Goal: a Fermi velocity of 13.664 ×10⁵ m/s for MgAu (CsCl type), within 0.004 ×10⁵ m/s, by adjusting the biaxial strain in the (111) plane. All runs use PBE in SIESTA. The workflow only runs at a fixed set of settings, so I can choose among -3, -1.5, 0, +1.5 and +3 % and no other values.

At 0 %, the first calculation yields 13.654 ×10⁵ m/s. Since the result is too low and one point does not show the direction, I add a run at -1.5 %. It yields 13.655 ×10⁵ m/s. The change helped but not enough. Going on to -3 %, I get 13.666 ×10⁵ m/s. The value is within the tolerance, which completes the search in three runs.

The table below lists every run described above, in the order I made them.

| strain (%) | mean Fermi velocity (×10⁵ m/s) |
|---|---|
| 0 | 13.654 |
| -1.5 | 13.655 |
| -3 | 13.666 |